Objective: find the biaxial strain in the (0001) plane at which the mean nearest-neighbour distance of ZnO (wurtzite) reaches 1.9977 Å, within 0.0010 Å. Method: MACE-MPA-0 calculations in MACE. Only the settings -1.5, -0.75, 0, +0.75 and +1.5 % can be run.

At -1.5 %, the first result is 1.9925 Å. Stretching a crystal usually moves its atoms apart. With the value too low, this points to 0 % as the next setting. Result: 2.0027 Å. A straight line through the last two runs reaches the target at about -0.74 %. The nearest available setting is -0.75 %, which gives 1.9974 Å. The result meets the target of 1.9977 Å within tolerance. The search ends after three runs.

For reference, the runs described above are tabulated here in chronological order.

| strain (%) | mean nearest-neighbour distance (Å) |
|---|---|
| -1.5 | 1.9925 |
| 0 | 2.0027 |
| -0.75 | 1.9974 |